This section determines the strain along [001] under uniaxial stress at which YNbO4 (P2_1) has a band gap of 3.19 eV, to within 0.01 eV, using r2SCAN calculations in the unnamed code. Before these calculations, I relaxed the crystal structures with PBEsol. I could run the calculations only at the following settings: 0, +0.75, +1.5 and +2.25 %.

At 0 %, the first calculation yielded 3.04 eV. Since the first result, taken at the outermost setting, was too low, only one direction was left to explore. The next run used +1.5 % and returned 3.14 eV. According to a linear estimate, the target lies at about +2.25 %. The run at +2.25 %, as close to this as the settings allow, gave 3.19 eV. This falls within the tolerance, and the search was complete.